Which of 11 yttrium vacancies has a defect formation energy of 7.9 eV, within 0.2 eV? The defect formation energy is computed one candidate at a time with PBEsol in VASP.

Previous calculations provide the outward shift of the neighbours for each candidate, listed below.

```
candidate  crystal structure                                      defect  mean outward shift of neighbours (Å)
YRu3B2                P6/mmm                 Y vacancy, cell of 35 atoms                                 -0.01
YSc2N3                 P-3m1                 Y vacancy, cell of 23 atoms                                  0.13
YScAlN3                 P3m1                 Y vacancy, cell of 23 atoms                                  0.11
Y2CoRu3                 R-3m                 Y vacancy, cell of 23 atoms                                 -0.05
Y3Si2F                 P-4m2  Y vacancy (16-fold site), cell of 23 atoms                                 -0.12
Y3AlGaN5                  Cm   Y vacancy (site 1 of 3), cell of 29 atoms                                  0.15
Y2ScInN4                 R3m   Y vacancy (site 1 of 2), cell of 31 atoms                                  0.16
YClO                  P4/nmm                 Y vacancy, cell of 23 atoms                                  0.16
YTiGe                 P4/nmm                 Y vacancy, cell of 23 atoms                                  0.01
Y2Sc2AlN5                R3m   Y vacancy (site 2 of 2), cell of 29 atoms                                  0.16
YNi2B2C               I4/mmm                 Y vacancy, cell of 29 atoms                                  0.03
```

The choice uses a trend from earlier results for yttrium vacancies: where the outward shift of the neighbours is larger, the defect formation energy is mostly higher too.

The Y vacancy in Y2Sc2AlN5 goes first and gives a defect formation energy of 8.2 eV.

Since the value is too high, the next candidate is the Y vacancy in Y3AlGaN5, whose outward shift of the neighbours is smaller (0.15 Å). Result: 7.9 eV.

So this one matches 7.9 eV, and the search ends here.